**Screening crystals that contain mercury for a target minimum direct gap**

The question is which of 11 crystals that contain mercury has a minimum direct gap of 1.231 eV, within 0.020 eV. We calculate the minimum direct gap with PBE+D3(BJ) in SIESTA, one candidate at a time. Previous calculations supply the formation energy of each candidate. They are summarised in the following table.

| candidate | structure | formation energy (eV/atom) |
|---|---|---|
| MgHgS10 | C2/m | −0.18 |
| Hg6Si2O7 | C2/m | −1.28 |
| Mg3HgO4 | Cmmm | −2.20 |
| CaLa4HgSe8 | I-4 | −1.85 |
| La4MgHgSe8 | I-4 | −1.69 |
| ZnHgS2 | P3m1 | −0.58 |
| SrLa4HgSe8 | I-4 | −1.87 |
| CdHgS2 | P3m1 | −0.50 |
| MgHgTeSe | R3m | −0.55 |
| HgPbTeSe | P3m1 | −0.20 |
| Hg5PbS6 | Pm | −0.37 |

Earlier results for crystals that contain mercury show that those with a higher formation energy mostly have a smaller minimum direct gap. We use this to guide the choice of candidates. We started with HgPbTeSe, which gives 0.706 eV. The result is below the target, which points to a crystal with a lower formation energy. Next is La4MgHgSe8 (−1.69 eV/atom), giving 0.827 eV. The target lies higher, so we went to a crystal with a lower formation energy: Mg3HgO4, at −2.20 eV/atom, which gives 1.221 eV. That matches the target of 1.231 eV within the tolerance, and the search ends after three runs.